Which of 12 crystals of three elements has a density of 12.73 g/cm³, within 0.30 g/cm³? We calculate density for one candidate at a time, at the AM05 level with VASP. The mean atomic mass of each candidate is already known and listed below.

| candidate | mean atomic mass (u) |
|---|---|
| Al3GaFe2 (C2) | 43.7 |
| In12FeOs3 (Amm2) | 125.3 |
| Fe2CoPb (F-43m) | 94.5 |
| TaCo2Mo (Cmmm) | 98.7 |
| TiVSi4 (F222) | 35.2 |
| AlCuS2 (I-42d) | 38.7 |
| CuInS2 (I-42d) | 60.6 |
| Cu5AgSn6 (P-3m1) | 94.8 |
| ZrHfAl6 (Cmcm) | 54.0 |
| InPbS2 (P4/mmm) | 96.5 |
| TaNbRu2 (P4/mmm) | 119.0 |
| Li2PbO3 (C2/c) | 44.8 |

Within crystals of three elements, previous results link a higher mean atomic mass mostly to a higher density. The next candidate is chosen with this in mind. The first candidate, AlCuS2, gives a density of 3.53 g/cm³. A higher mean atomic mass is needed, and TaNbRu2 (119.0 u) is calculated next, returning 12.76 g/cm³. Since this agrees with the target of 12.73 g/cm³, the search ends with this crystal.